# Volume per atom of Ta2WGe6 (C222) as a function of strain along [100] under uniaxial stress

PBE calculations in SIESTA locate the strain along [100] under uniaxial stress that gives Ta2WGe6 (C222) a volume per atom of 16.20 Å³, within 0.02 Å³. The setup permits calculations at -4.5, -3, -1.5 and 0 % and at no other settings.

The search begins at 0 %, which gives 16.33 Å³. The current result is too high, and stretching a crystal usually gives it more volume. The search therefore tries -3 % next and obtains 16.04 Å³. The linear estimate from the last two runs puts the target near -1.3 %. We run the closest setting, -1.5 %, and get 16.19 Å³. This lies within the tolerance around the target of 16.20 Å³, so the search stops after three runs.

All runs described so far appear in the table below in the order they were made.

```
strain (%)  volume per atom (Å³)
0                          16.33
-3                         16.04
-1.5                       16.19
```